### A screen of crystals of space group R3m that contain phosphorus for a chosen minimum direct gap

The question was which of 10 crystals of space group R3m that contain phosphorus had a minimum direct gap of 0.785 eV, within 0.070 eV. We calculated the minimum direct gap one candidate at a time, with PBE+D3 in CP2K 2026.2.

Each candidate came with a known mean atomic mass, shown below.

| candidate | mean atomic mass (u) |
|---|---|
| Al5Sb4P | 65.3 |
| Al2SbP | 51.7 |
| Al2AsP | 40.0 |
| Al4As3P | 45.5 |
| GaAlP2 | 39.7 |
| AlIn3SbP3 | 73.3 |
| AlGa6As4P3 | 59.9 |
| AlBP2 | 24.9 |
| Al2In3As4P | 72.9 |
| Al4Sb3P | 63.0 |

We relied on a trend seen in crystals of space group R3m that contain phosphorus. Where the mean atomic mass was higher, the minimum direct gap was mostly smaller. The next candidate was picked on that basis.

First came AlBP2. Its minimum direct gap was 1.556 eV.

That was too high. So a crystal with a higher mean atomic mass came next: Al2AsP, with 40.0 u. It gave 2.155 eV.

Al2AsP moved the result away from the target, contrary to the rule. Other things besides mean atomic mass mattered. The search went on. Since the value exceeds the target, Al4Sb3P follows, with a higher mean atomic mass of 63.0 u. It yields 0.266 eV.

A linear estimate placed the target at a mean atomic mass of about 56.7 u. Among the remaining crystals, AlGa6As4P3 was closest at 59.9 u. It came out at 0.795 eV.

That result lay within the tolerance. This was the crystal looked for, found after four runs.